This page records a search for the biaxial strain in the (001) plane at which the mean nearest-neighbour distance of NiCu2Ag3Sn2 (Pmm2) comes to 2.705 Å, with a tolerance of 0.002 Å. All runs use r2SCAN in VASP 6.6.1. The runs are restricted to -2.25, -1.5, -0.75 and 0 %. No other settings can be used.

We start at 0 %, which gives 2.715 Å. As stretching a crystal usually moves its atoms apart, and the result so far is too high, -1.5 % is tried next. It yields 2.695 Å. A linear estimate from the last two runs gives about -0.75 %. The nearest setting we can use is -0.75 %, and it yields 2.706 Å. The result lies within the tolerance, which ends the search after three runs.